Runs with PBE in GPAW 26.7.0 are used to find the pressure at which the mean nearest-neighbour distance of ZnHgTeS (R3m) equals 2.44 Å within 0.01 Å. Calculations are available only at the following settings: 0, 2, 4, 6 and 8 GPa.

The first run, at 2 GPa, gives 2.46 Å.

The value so far is too high. Since pressure usually brings the atoms closer together, the next run moves to 4 GPa, which gives 2.44 Å. That falls within the tolerance, which ends the search. It took two runs in total.